# Biaxial strain in the (001) plane as a means of setting the volume per atom of GaIn2P3 (I-4m2)

We seek the biaxial strain in the (001) plane at which the volume per atom of GaIn2P3 (I-4m2) equals 23.68 Å³ to within 0.05 Å³. The calculations use r2SCAN as implemented in VASP. Runs are limited to -3, -2, -1 and 0 %, and no intermediate settings are available.

A first calculation is made at −3 % and gives 23.06 Å³.

Physically, stretching a crystal usually gives it more volume. As the value so far is too low, the next run was made with −2 %, which yields 23.32 Å³.

A linear estimate from the last two results places the target near −0.6 %. We therefore run at −1 %, the closest available setting, and obtain 23.57 Å³.

Moving further in the same direction, to 0 %, is the next step, since the last one was right but insufficient. It gives 23.81 Å³.

Between the neighbouring settings −1 % and 0 % the result passes the target of 23.68 Å³, but neither of them falls within the tolerance. Of the two, −1 % comes closest, with 23.57 Å³. Interpolating linearly, the target would be reached at about −0.5 %.